Tuning the lattice parameter b of AlFeBi2O6 (C2/m) by pressure

At what pressure is the lattice parameter b of AlFeBi2O6 (C2/m) equal to 5.2478 Å, within 0.0030 Å? We answer with PBEsol runs in VASP. The search is restricted to 0, 2, 4 and 8 GPa, since no other settings can be run.

Start at 0 GPa: the result is 5.3070 Å. Because pressure usually shortens the lattice parameters, a result that is too high calls for 2 GPa next. It gives 5.2905 Å. A linear estimate gives about 7.2 GPa. The nearest setting that can be run is 8 GPa. It gives 5.2476 Å. The result meets the target 5.2478 Å within the tolerance, so no further run is needed.